The goal is a band gap of 2.90 eV, with a tolerance of 0.08 eV, among 10 crystals that contain platinum. We work through them one by one with mBJ calculations in VASP 6.6.1. Before these calculations, the crystal structures had already been relaxed with r2SCAN. For each candidate the mean atomic mass is already available, as listed below.

```
candidate              mean atomic mass (u)
SrPt2PbO6 (P-6m2)                        78
PdPtTe4 (P2_1/c)                        135
La4PtO8 (Cmmm)                           68
Cs2PtI6 (Fm-3m)                         136
SrCaPt2O6 (P-6m2)                        61
Li2PtH6 (Fm-3m)                          24
ZnPtO3 (Cmcm)                            62
ZrPtGe (half-Heusler)                   120
BaSrPt2O6 (P-6m2)                        71
Ti4NiPt3Ge4 (R3m)                        94
```

The choice is guided by earlier results for crystals that contain platinum, in which a higher mean atomic mass mostly came with a smaller band gap.

The first candidate is SrPt2PbO6, which gives 2.14 eV.

The result is below the target, so we pick a crystal with a lower mean atomic mass, namely SrCaPt2O6 at 61 u, and get 2.82 eV.

That meets the target of 2.90 eV within the tolerance, so this crystal is the answer. The search took two runs.